We look for a crystal with a band gap of 0.32 eV, allowing 0.05 eV, among 9 crystals that contain indium. One candidate at a time is calculated with AM05 in SIESTA. The following table gives the known mean atomic mass of every candidate.

| candidate | mean atomic mass (u) |
|---|---|
| Ga3InSb3As (P3m1) | 95.5 |
| ScAl2In3N6 (P31m) | 44.0 |
| ScInN2 (P-4m2) | 46.9 |
| InCuO2 (R-3m) | 52.6 |
| AlGa3In2N6 (Cm) | 45.8 |
| In5AsP4 (R3m) | 77.3 |
| GaInAg9Bi (P3m1) | 113.7 |
| GaIn2AsP2 (Cm) | 72.7 |
| InCd2AuSe4 (I-42m) | 106.6 |

Earlier data on crystals that contain indium show a tendency that helps here. Those with a higher mean atomic mass mostly have a smaller band gap, and the next candidate is chosen accordingly.

1. We begin with ScAl2In3N6. Its band gap comes out as 1.39 eV.
2. That is too high, so the next candidate has a higher mean atomic mass: Ga3InSb3As, with 95.5 u. It gives 0.00 eV.
3. The last two points, on a straight line, reach the target at a mean atomic mass near 83.6 u. The nearest candidate still untried is In5AsP4 (77.3 u), which gives 0.30 eV.

That is within the tolerance of the target, and this crystal is the one we wanted.